The question here is at which biaxial strain in the (100) plane the strain normal to the plane of WMo (Cmmm) reaches 0.79 %, within 0.10 %, and we answer it with PBE calculations in SIESTA 5.4.2. The calculations can only be carried out at -2, -1, +1 and +2 %, so the answer has to come from among these settings.

A first run at +2 % comes out at −1.30 %. Our current value is too low. Physics points the way here: a crystal that is stretched in a plane usually gets thinner across it. Following that, we moved to −1 % and obtained 0.76 %. This meets the tolerance, and the search is finished.